## Finding the pressure that gives HfPbO3 (cubic perovskite) a chosen lattice parameter a

The aim is to set the pressure so that HfPbO3 (cubic perovskite) reaches a lattice parameter a of 4.083 Å, to within 0.004 Å. Calculations with PBEsol in GPAW are used for this. Bear in mind that the runs are limited to 0, 3, 6 and 12 GPa.

At 0 GPa, the starting point, the value is 4.125 Å. So far the value is too high. Since pressure usually shortens the lattice parameters, the search moves to 3 GPa. The result is 4.103 Å.

A linear estimate from the last two points puts the target near 5.7 GPa. We run at 6 GPa, the closest setting on offer, and get 4.082 Å. This is within the tolerance, so the search ends.